# Mg2Ge (antifluorite) and share of Ge replaced by Si: a step-by-step search for a wanted volume per atom

This search asks which share of Ge replaced by Si gives Mg2Ge (antifluorite) a volume per atom of 21.76 Å³, with a tolerance of 0.02 Å³. The answer comes from a series of calculations with WC in SIESTA. Only 0, 25, 50, 75 and 100 % are available as settings for the runs, and any answer must be chosen from among them.

To get started, we calculate at 100 % and obtain 21.41 Å³. Since the first run sat at the edge of the available settings and its value was too low, all remaining candidates lie on one side. Of these, 75 % comes next, and it gives 21.49 Å³. We moved the right way, but the target has not been reached yet. The next run, further on at 25 %, gives 21.66 Å³. The value moved toward the target without reaching it, so we take a further step to 0 %. The result is 21.76 Å³. The result lies within the tolerance, which means the search is finished. Reaching 21.76 Å³ took four runs.